Target: a formation energy of -1.5336 eV/atom ± 0.0400 eV/atom, among 16 crystals that contain hafnium. Each formation energy is calculated individually with PBE+D3(BJ) in GPAW.

Known values of mean nearest-neighbour distance from earlier calculations are collected here for all candidates.

| candidate | structure | mean nearest-neighbour distance (Å) |
|---|---|---|
| ZrHf4S10 | C2/m | 2.541 |
| Hf3Te2Se2S2 | C2/m | 2.623 |
| HfSnS4 | P3m1 | 2.560 |
| Hf3TiTe8 | P2/m | 2.828 |
| SrHfTe6 | Amm2 | 3.056 |
| Zr2Hf2Te3Se5 | Pm | 2.716 |
| HfSeS | P3m1 | 2.598 |
| HfS2 | P6_3mc | 2.542 |
| ZrHf2TaSe8 | C2/m | 2.635 |
| HfNbSn2Te8 | Cm | 2.846 |
| Hf2I3Br3 | Pm | 2.756 |
| Hf4Te4SeS3 | P3m1 | 2.660 |
| HfSnSe4 | P2/m | 2.688 |
| HfTiBrN2Cl | Pm | 2.215 |
| ZrHf2Se3S3 | Cm | 2.582 |
| Hf4Se7S | Cm | 2.635 |

Earlier results for crystals that contain hafnium show that those with a larger mean nearest-neighbour distance mostly have a higher formation energy. This guides the choice of the next candidate.

1. For Hf4Te4SeS3, the first candidate, the calculated formation energy is -1.2042 eV/atom.
2. Since the value is too high, we choose ZrHf4S10, whose mean nearest-neighbour distance is smaller at 2.541 Å. The result is -1.6997 eV/atom.
3. From a linear estimate, the target lies at a mean nearest-neighbour distance of about 2.581 Å. Among the candidates left, ZrHf2Se3S3 is closest with 2.582 Å, giving -1.5176 eV/atom.

With this result, the sought crystal is found and the search is complete.